The aim was to find the share of Sb replaced by Mg at which the lattice parameter a of GdSb (rock salt) reached 6.176 Å, within 0.001 Å. Calculations with PBEsol in the unnamed plane-wave code were used to answer this. Calculations could be carried out only at 0, 6.25, 12.5 and 25 %.

Starting at 25 %, the calculated value was 6.189 Å.

A value that was too high came from the first run, which had used the setting at the end of the range. The search therefore continued with 6.25 % on the only side left, and this run gave 6.177 Å. The result lay close enough to the target of 6.176 Å, so the search stopped here.